We search for the biaxial strain in the (0001) plane that brings the mean nearest-neighbour distance of Al2BP3 (P3m1) to 2.158 Å within 0.001 Å, using PET-OMat-S in UPET. Runs are available at -2.4, -1.6, -0.8 and 0 % and at no other setting.

The search begins at 0 %, which gives 2.177 Å.

With the value too high, the study turns to the side that the physics favours, because stretching a crystal usually moves its atoms apart. It runs −1.6 % and obtains 2.164 Å.

The linear estimate from the last two runs points to about −2.34 %, so we run at −2.4 %, the closest available setting. It yields 2.158 Å.

This is within the tolerance, so the search ends.